I searched 15 crystals that contain arsenic for a density of 5.42 g/cm³ within 0.10 g/cm³. The density of each candidate was computed individually with PET-OMat-S in UPET 0.3.1. For all candidates the mean atomic mass is known beforehand, as shown here.

```
candidate       structure  mean atomic mass (u)
In2AsN              I-42d                  79.6
AlBBiAs              P3m1                  80.4
GaAlAs2            P4/mmm                  61.6
GaInSbAs           Pmc2_1                  95.3
Al4SbAs3            Pm-3m                  56.8
Ga4BiSbAsP             Cm                  89.4
GaAl3As4            I-42m                  56.3
Ga5Sb2As2P            R3m                  77.3
NbMoAs2             P-6m2                  84.7
Al2Ga2SbAsP2          P-4                  56.5
GaSbAsN        I2_12_12_1                  70.1
Al4GaBAs6              Cm                  53.2
GaInAs2             Fd-3m                  83.6
AlGaAsP                Pc                  50.7
AlGaIn2Sb2As2          Pm                  90.0
```

The choice was guided by earlier results for crystals that contain arsenic, in which a higher mean atomic mass mostly came with a higher density.

A first calculation for Al2Ga2SbAsP2 gave 3.98 g/cm³.

This is too low, so I turned to a crystal with a higher mean atomic mass: In2AsN, whose mean atomic mass is 79.6 u. It gave 6.07 g/cm³.

A straight line through the last two results put the target at a mean atomic mass of about 72.4 u. Of the remaining candidates, GaSbAsN came nearest (70.1 u) and gave 5.74 g/cm³.

From the last two results, a linear estimate pointed to a mean atomic mass of about 60.9 u. Among the remaining candidates, GaAlAs2 was closest, with 61.6 u, and its result was 5.36 g/cm³.

That places the crystal within the tolerance, and the search among the candidates ended there.